Problem: which of 11 crystals that contain phosphorus has a bulk modulus of 28 GPa, within 2 GPa? The bulk modulus is calculated with PET-MAD-S 1.6 in UPET 0.3.1, one candidate at a time.

Earlier calculations give the volume per atom for each candidate, as listed below.

```
candidate              volume per atom (Å³)
Ga2In4As3P3 (Cm)                       25.1
Cs2Mg2SbP (P4mm)                       32.4
Na3Sc3Ag6As4P2 (P321)                  19.3
Y3GaP4 (Pm-3m)                         22.2
AlInBP3 (Cm)                           18.6
Mg2PCl (P3m1)                          21.5
In4B3P7 (R3m)                          19.3
RbMgInP2 (P-4m2)                       30.7
Al2In6Sb2As5P (Imm2)                   28.2
Al6Sb2AsP3 (C2)                        23.7
Al2Ga3Sb3P2 (Imm2)                     25.3
```

In earlier results for crystals that contain phosphorus, the volume per atom and the bulk modulus mostly move in opposite directions: a larger volume per atom, a lower bulk modulus. This trend guides the search among the candidates.

Al2In6Sb2As5P is calculated first and gives 55 GPa. The last result is too high, so the next candidate has a larger volume per atom: Cs2Mg2SbP, with 32.4 Å³. It gives 21 GPa. From the last two results, a straight line places the target near a volume per atom of 31.5 Å³. Nearest among those left: RbMgInP2 (30.7 Å³). Result: 29 GPa. The result is within the tolerance, so this is the crystal that was looked for.